The goal is the thickness of a film with (001) faces at which InI (Cmcm) has an electron affinity of 3.29 eV, to within 0.01 eV. Each run uses HSE06@PBE in GPAW 26.7.0. The structures were relaxed beforehand with r2SCAN. The choice of setting is limited to 4.7, 7, 9.3 and 11.7 Å.

The first setting tried is 7 Å. It yields 3.17 eV. The value is too low. One run cannot tell the direction. We try 11.7 Å next and get 3.34 eV. The target is crossed somewhere between 7 Å and 11.7 Å. A run at 9.3 Å gives 3.28 eV. This is within the tolerance. The search ends.